For Al (fcc), we look for the pressure at which the mean nearest-neighbour distance equals 2.82 Å within a tolerance of 0.01 Å. The answer is found by running PET-MAD-S 1.6 calculations in UPET 0.3.1 at several settings. Because runs are possible only at 0, 4, 8 and 16 GPa, any setting outside this list lies beyond what the data set can address.

The initial run is made at 16 GPa and gives 2.70 Å. The result up to here was too low. Given that pressure usually brings the atoms closer together, the appropriate next setting was 8 GPa, and it gave 2.75 Å. A linear estimate from the last two runs places the target near −3.2 GPa, so the next run is made at the nearest available setting, 0 GPa. It yields 2.82 Å. As this lies within the tolerance of the target, the search ended at this point.

The following table records each of the runs described above, kept in the order in which they were made.

```
pressure (GPa)  mean nearest-neighbour distance (Å)
16                                             2.70
8                                              2.75
0                                              2.82
```